Exercise: at which pressure does the volume per atom of K5Br2N (P4/mmm) reach 34.808 Å³, within 0.200 Å³? We answer this with calculations using PET-OMat-S in UPET 0.3.1. The runs can be done at 0, 0.5, 1 and 2 GPa. No other settings are possible.

The first setting is 2 GPa. The value there is 30.483 Å³. We have a value that is too low. It is known that pressure lowers the volume per atom. This points to 0.5 GPa as the next setting. That run gives 33.368 Å³. By a linear estimate, the target is reached at about −0.25 GPa. We take 0 GPa, the nearest setting. The run gives 34.859 Å³. This value is close enough to the target of 34.808 Å³. The search stops here.